We have 12 point defects in crystals that contain oxygen and want one whose change in volume per atom is 4.474 %, plus or minus 0.200 %. One candidate at a time, we calculate it with HSE06 in the unnamed plane-wave code.

Each candidate's distance to the site's neighbours is already known from earlier calculations, and the table shows them.

| candidate | crystal structure | defect | mean distance to neighbours (Å) |
|---|---|---|---|
| BaTiO3 | R3m | 11.1% Si | 2.0341 |
| Y3TaO7 | Cmcm | Hf-doped, cell of 44 atoms | 2.3064 |
| BaZn2O3 | Immm | 10% In | 2.1501 |
| Y2CN2O2 | P6_3/mmc | Si-doped, cell of 42 atoms | 1.5661 |
| La2BiO2 | I4/mmm | N-doped, cell of 25 atoms | 2.3119 |
| Ta2O5 | Cmmm | V-doped, cell of 28 atoms | 1.9179 |
| In2Ge2O7 | C2/m | Bi-doped, cell of 33 atoms | 2.0655 |
| Sc2O3 | C2/m | La-doped, cell of 30 atoms | 2.3774 |
| SnO2 | rutile | 3.12% P | 2.3585 |
| SrRuP2O8 | C2/m | 3.12% N | 1.6762 |
| CdO | rock salt | 3.7% As | 2.5623 |
| Al2O3 | R-3c | Ir-doped, cell of 40 atoms | 2.0266 |

Earlier results for point defects in crystals that contain oxygen show that those with a larger distance to the site's neighbours mostly have a larger change in volume per atom. That gives us a way to choose the next candidate.

First we calculate Bi-doped In2Ge2O7. The result is 2.451 %. Since that's too low, we look for a larger distance to the site's neighbours. For La-doped Sc2O3 the distance to the site's neighbours is 2.3774 Å, and the result is 4.429 %. Since the result is within the tolerance of the target value, this is the crystal we wanted.